Finding the biaxial strain in the (001) plane at which SiGe7 (P-4m2) reaches a target volume per atom

Here the task is to tune the biaxial strain in the (001) plane until the volume per atom of SiGe7 (P-4m2) is 22.054 Å³, within 0.030 Å³. The runs are done with r2SCAN in GPAW. The settings you can choose from are -2.4, -1.6, -0.8 and 0 %, and nothing in between can be run.

Our first run is at 0 %. The result is 22.517 Å³. The current value is too high. We know that stretching a crystal usually gives it more volume. That points to -0.8 % as the next setting, and it gives 22.291 Å³. From a straight line through the last two points, the target should lie near -1.64 %. The closest setting we can use is -1.6 %, and there the result is 22.058 Å³. That meets the target of 22.054 Å³ within the tolerance, and the search ends.